For In2Cu (Amm2), runs with PET-OMAD-S in UPET search for the pressure that brings the lattice parameter c to 19.557 Å, within 0.020 Å. At settings other than 0, 0.5, 1, 1.5 and 2 GPa, no runs can be done.

First run: 0 GPa, giving 19.981 Å.
It is known that pressure usually shortens the lattice parameters. With the current value too high, that points to 1 GPa, and the run there gives 19.751 Å.
From the last two results, a straight line suggests roughly 1.84 GPa. The nearest choice is 2 GPa, which gives 19.561 Å.
This falls within the tolerance, so the search for 19.557 Å ends with three runs.